# Biaxial strain in the (001) plane as a control on the volume per atom of Rb2PdTe2 (Immm)

The aim is to find the biaxial strain in the (001) plane at which Rb2PdTe2 (Immm) attains a volume per atom of 31.785 Å³, to within 0.100 Å³. Calculations with LDA in GPAW provide the answer. Only the settings -1.5, 0, +1.5 and +3 % enter the calculations, so the answer must come from among them.

We begin at 0 % and obtain 32.389 Å³. The value so far is too high. Since stretching a crystal usually gives it more volume, the search moves to -1.5 %, which gives 31.753 Å³. The value now falls within the tolerance, which ends the search after two runs.